To find which of 12 crystals of space group P3m1 came to a minimum direct gap of 1.16 eV, within 0.08 eV, candidates were calculated singly in GPAW with HSE06@PBE. The calculations used structures previously relaxed with PBEsol. The following table gives the known mean atomic mass of each candidate.

| candidate | mean atomic mass (u) |
|---|---|
| AlGaBP3 | 33.4 |
| AlGaB2N4 | 21.8 |
| Zn3Te2S | 80.6 |
| Zn6Se5S | 68.3 |
| ZnCd7Te8 | 117.1 |
| Y2GaBN4 | 39.3 |
| MgZn4CdO6 | 41.2 |
| Al2CS | 24.5 |
| Al2B2PN3 | 18.6 |
| MgZnHg2S4 | 77.4 |
| ZnCd2HgS4 | 77.4 |
| Y3GaN4 | 49.1 |

In earlier results for crystals of space group P3m1, those with a higher mean atomic mass tended to have a smaller minimum direct gap. Candidates were chosen with this in mind.

For the first candidate, ZnCd2HgS4, the result was 1.63 eV. Since the value exceeded the target, the next candidate was Zn3Te2S, with a higher mean atomic mass of 80.6 u. Its result was 1.23 eV. This was the crystal sought, and the search ended after two runs.